Searching crystals that contain cobalt for a specified transverse speed of sound

Which of 11 crystals that contain cobalt has a transverse speed of sound of 2.08 km/s, within 0.04 km/s, is determined by calculating the transverse speed of sound of one candidate at a time with SevenNet-l3i5 in SevenNet 0.13.0.

The mean atomic mass of each candidate is already known and is listed below.

| candidate | mean atomic mass (u) |
|---|---|
| Ti2MnCo (P4/mmm) | 52.4 |
| CoNiW2Si2 (R-3m) | 90.2 |
| FeCoNi2B4 (Pm) | 34.4 |
| ZnAlFe2Co4 (P4/nmm) | 55.0 |
| CoPdSi (P6_3/mmc) | 64.5 |
| CoAs (Pnma) | 66.9 |
| Co5Cu (C2/m) | 59.7 |
| Co6NiPd (Pmm2) | 64.8 |
| TaCoIr (Imma) | 144.0 |
| Co2NiPtSi8 (R3m) | 49.7 |
| CoCuSn8 (C222) | 107.2 |

The selection relies on a trend seen in earlier results for crystals that contain cobalt: a higher mean atomic mass mostly accompanies a lower transverse speed of sound.

Starting with Co5Cu, the calculated transverse speed of sound is 2.80 km/s. With the value too high, the next choice is CoNiW2Si2, whose mean atomic mass of 90.2 u is higher. The calculation gives 1.73 km/s. This is below the target, so a crystal with a lower mean atomic mass is taken next: CoAs, with a mean atomic mass of 66.9 u. It gives 2.45 km/s. With a target of 2.08 km/s, the search yields no match after three runs. The results and the guiding rule indicate a mean atomic mass between 66.9 u and 90.2 u for the wanted crystal, but the untried candidates all lie outside this interval. The result nearest to it was that of CoNiW2Si2, 1.73 km/s.